For WS2 (sheet), the question is which share of S replaced by As brings the maximum gap near the Fermi level to 1.63 eV within 0.02 eV. Calculations with PBE in VASP were used to find out. Because the available runs cover just 0, 4.17, 7.14 and 12.5 %, the question can only be answered to the resolution of these settings.

The search began with a run at 0 %, giving 1.82 eV. The first run used the setting at one end of the available range, and the value it gave was too high. This meant that only the settings on one side of it were left to try, so the next run used 4.17 %, which gave 1.75 eV.

The last two runs, joined by a straight line, point to about 11.3 %. At 12.5 %, the closest setting to that, the value is 1.52 eV. A linear estimate based on the last two runs gives about 8.5 %. The nearest available setting is 7.14 %, and there the result is 1.64 eV. The result at 7.14 %, 1.64 eV, meets the target of 1.63 eV, and the search was complete after four runs.